The task is to find the biaxial strain in the (0001) plane at which Bi3SbTe6 (R3m) has an in-plane stress of 0.54 GPa, to within 0.10 GPa. The answer is sought through MACE-MPA-0+D3(BJ) calculations in MACE. The available runs are limited to the settings -2, -1, +1 and +2 %.

The initial run is made at -2 % and gives -1.19 GPa. Given that more stretching needs more tensile stress, a value that is too low points towards -1 %. The run at that setting gives -0.58 GPa. The straight line through the two most recent results meets the target at about +0.8 %. The nearest possible setting is +1 %, and it gives 0.53 GPa. This falls within the tolerance of the target, so the search ends.

All runs are summarised in the table below, in chronological order.

\begin{tabular}{lr}
\hline
strain (\%) & in-plane stress (GPa) \\
\hline
-2 & -1.19 \\
-1 & -0.58 \\
1 & 0.53 \\
\hline
\end{tabular}